The task is to find which of 11 crystals of space group Pmmm has a volume per atom of 10.6 Å³, within 0.6 Å³. Single-candidate runs with PBEsol in VASP are used. For all candidates the mean atomic mass is available in advance, as listed below.

```
candidate      mean atomic mass (u)
MnCoNi5Pt                        75
YScIn2N4                         52
Fe3CoNi8                         58
Al7Pt                            48
PdPtTe2                         139
MnFeCo2Ni2Pd2                    70
FeCoPtRh                        103
HfTaNb2O8                        56
Pb4SeS3                         125
SnPb3TeSe2S                     132
Zr2HfMoB8                        45
```

For crystals of space group Pmmm, earlier results indicate that the volume per atom is mostly larger when the mean atomic mass is higher. This is used to select candidates.

Starting with MnCoNi5Pt gives 11.3 Å³.

The result is too high. MnFeCo2Ni2Pd2, with a lower mean atomic mass of 70 u, follows and gives 11.9 Å³.

With MnFeCo2Ni2Pd2 the result moved away from the target. The dependence on mean atomic mass is only approximate, and further candidates are tried. Since the result exceeds the target, the search turns to Fe3CoNi8, whose mean atomic mass is lower, at 58 u. Its result is 10.6 Å³.

This meets the target within the tolerance, and the search among the crystals ends here.